**Finding the biaxial strain in the (001) plane that brings Rb2HgF4 (I4/mmm) to a chosen band gap**

To find where the band gap of Rb2HgF4 (I4/mmm) comes to 1.895 eV, within 0.010 eV, we vary the biaxial strain in the (001) plane and calculate each setting with PBE in FLEUR. We take the structures as relaxed with PBEsol and do not relax them again. Each candidate setting must come from this list: -2.25, -1.5, -0.75 and 0 %.

A first calculation at 0 % yields 1.986 eV. The search starts at an extreme setting, and the value there is too high. That leaves only one direction to go. Setting -0.75 % comes next and yields 1.893 eV. The value of 1.893 eV at -0.75 % meets the target, so we stop here, after two runs.